Among 15 crystals that contain bismuth, one with a mean nearest-neighbour distance of 2.982 Å is sought, within 0.050 Å. The mean nearest-neighbour distance comes from SCAN runs in VASP 6.6.1, one candidate after the other. The mean atomic mass of each candidate is already known:

```
candidate      structure  mean atomic mass (u)
HfPbBi2O6           Pmm2                 89.96
Al3BiO6               R3                 38.59
BiSb3               R-3m                143.56
YPdBi       half-Heusler                134.77
InBi           CsCl type                161.90
Ba2TaBiO6           C2/m                 76.06
MgBi2O6          P-42_1m                 59.81
Na2BiSbO6             R3                 47.27
RbBiSe2             R-3m                113.10
AlTlBi2           P4/mmm                162.33
BaTa2Bi2O9        I4/mmm                 75.80
ZrPbBi2O6           Pmm2                 81.24
InAgBi2            P-6m2                160.16
NiBi           NiAs type                133.84
NbBiSe4               Cm                102.96
```

In earlier results for crystals that contain bismuth, mean atomic mass and mean nearest-neighbour distance mostly rise together. A candidate with a higher mean atomic mass is therefore expected to have a larger mean nearest-neighbour distance. The first candidate is HfPbBi2O6, with a mean nearest-neighbour distance of 2.125 Å. That is too low, so the next candidate has a higher mean atomic mass: InBi, at 161.90 u. It gives 3.342 Å. A straight line through the last two results puts the target at a mean atomic mass of about 140.62 u. BiSb3 comes nearest among those left, at 143.56 u, and gives 2.957 Å. The result lies within the tolerance, so this is the crystal being sought.